### Locating the biaxial strain in the (001) plane at which ZrHfTa2Si4 (Pmm2) reaches a target mean nearest-neighbour distance

Target: a mean nearest-neighbour distance of 2.745 Å for ZrHfTa2Si4 (Pmm2), within 0.002 Å. Variable: biaxial strain in the (001) plane. Method: PBE in VASP. Runs are available only at -2, -1, 0, +1 and +2 %.

Starting at 0 %, the calculation gives 2.733 Å.

Current result: too low. Because stretching a crystal usually moves its atoms apart, the search moves to +1 %. Result: 2.746 Å. The run at +1 % meets the target of 2.745 Å with 2.746 Å, after two runs.